To find which of 8 crystals that contain cadmium has a minimum direct gap of 1.011 eV within 0.040 eV, candidates are calculated one at a time with PBE in CP2K. The following values of volume per atom come from earlier calculations on the candidates.

<table>
<tr><th>candidate</th><th>volume per atom (Å³)</th></tr>
<tr><td>Lu2CdSe4 (spinel)</td><td>28.461</td></tr>
<tr><td>ZnCdRh4O8 (F-43m)</td><td>12.123</td></tr>
<tr><td>K4CdP2 (R-3m)</td><td>37.001</td></tr>
<tr><td>Zn4CdS5 (R3m)</td><td>21.400</td></tr>
<tr><td>Sr3CdPtO6 (R-3c)</td><td>14.881</td></tr>
<tr><td>Cd6TeSe3S2 (C2)</td><td>29.675</td></tr>
<tr><td>Zn3CdTeSe3 (Pmm2)</td><td>26.817</td></tr>
<tr><td>CdSb2 (Pna2_1)</td><td>37.713</td></tr>
</table>

Earlier results for crystals that contain cadmium show that those with a larger volume per atom mostly have a smaller minimum direct gap. This guides the choice of the next candidate.

First, Zn4CdS5 is calculated. Its minimum direct gap is 1.461 eV. That is too high, so a crystal with a larger volume per atom comes next: Cd6TeSe3S2, whose volume per atom is 29.675 Å³. It gives 0.512 eV. A linear estimate places the target at a volume per atom of about 25.324 Å³. The nearest candidate still available is Zn3CdTeSe3, with 26.817 Å³, and its result is 0.679 eV. The search ended without a match. Judging by the results so far and the rule that guided the search, the wanted crystal should have a volume per atom between 21.400 Å³ and 26.817 Å³, but none of the untried candidates falls in that range. The closest result was that of Zn3CdTeSe3, at 0.679 eV.